Locating a target ionisation energy among films with (11-20) faces

Among 11 films with (11-20) faces, the search is for one with an ionisation energy of 5.63 eV within 0.06 eV, using PBE+D4 calculations in CP2K 2026.2, one candidate at a time.

The table below lists the band gap for each candidate, taken from earlier calculations.

```
candidate,crystal structure,film,band gap (eV)
KBrO3(11-20),R3m,8.9 Å,3.79
B2SbAs(11-20),R3m,3.5 Å,1.02
ZnCdTe2(11-20),P3m1,4.5 Å,2.63
Cd2HgSeS2(11-20),P3m1,6.3 Å,1.37
LiInS2(11-20),–,"8 Å, S at the surface",2.40
Li2In2TeS3(11-20),–,"8 Å, Te at the surface",1.76
Li2In2SeS3(11-20),–,"8 Å, Se at the surface",2.20
CdSe(11-20),wurtzite,10.8 Å,1.44
Li2In2S3O(11-20),–,"8 Å, O at the surface",2.28
AlGaInAs3(11-20),P3m1,8.2 Å,1.12
GaInSbN(11-20),P3m1,7.8 Å,0.20
```

In earlier results for films with (11-20) faces, the ionisation energy is mostly higher where the band gap is larger. This is used to choose the next candidate.

A first calculation, for LiInS2(11-20), yields an ionisation energy of 6.49 eV.

With the result too high, AlGaInAs3(11-20) is chosen for its smaller band gap of 1.12 eV. It yields 5.06 eV.

The last two results, joined by a straight line, point to a band gap near 1.63 eV. Next is Li2In2TeS3(11-20), whose band gap of 1.76 eV is closest, and it gives 5.79 eV.

According to a straight line through the last two points, a band gap of about 1.62 eV should meet the target. The closest remaining choice, CdSe(11-20) at 1.44 eV, gives 5.81 eV.

Against the rule of thumb, CdSe(11-20) takes the result further from the target. The band gap alone does not decide, and the search goes on. With the result too high, Cd2HgSeS2(11-20) is chosen for its smaller band gap of 1.37 eV. It yields 5.60 eV.

That value lies close enough to 5.63 eV, and this crystal ends the search after five runs.